### Finding a target ionisation energy among films that contain antimony

Which of 12 films that contain antimony has an ionisation energy of 4.336 eV, within 0.030 eV? The ionisation energy is calculated with PBE in the unnamed plane-wave code, one candidate at a time. Earlier calculations provide the band gap for each candidate, as listed in the table.

```
candidate             crystal structure                    film  band gap (eV)
Ga3InSb4(11-20)                     R3m                   6.7 Å           0.15
GdYSb2(11-20)                      R-3m                   4.4 Å           0.54
GaInSb2(11-20)                      R3m                   4.5 Å           1.01
Al2Ga2Sb3As(11-20)                  R3m                  10.8 Å           0.63
Ga2SbAs(11-20)                      R3m                   4.2 Å           1.20
In2SbAs(100)                      P-4m2                  15.9 Å           0.22
Sb4Te3Se3(010)                     C2/m                   4.2 Å           1.52
Ga2In2SbAsN2(11-20)                   –  7 Å, Sb at the surface           0.20
Al3In3Sb2AsP3(10-10)               P31m                   6.3 Å           0.59
InB3Sb2P2(11-20)                    R3m                   9.3 Å           0.38
Y2Ni2BiSb(11-20)                    R3m                   4.5 Å           0.33
Ga4SbAs2P(010)                       Cm                   6.2 Å           0.30
```

In earlier results for films that contain antimony, the band gap and the ionisation energy mostly rise together. A larger band gap thus points to a higher ionisation energy. This guides the choice. We start with Ga2SbAs(11-20). The calculated ionisation energy is 5.019 eV. The result is too high. We turn to a smaller band gap and choose GdYSb2(11-20) (0.54 eV). It yields 4.318 eV. This is the crystal that was looked for. The search took two runs.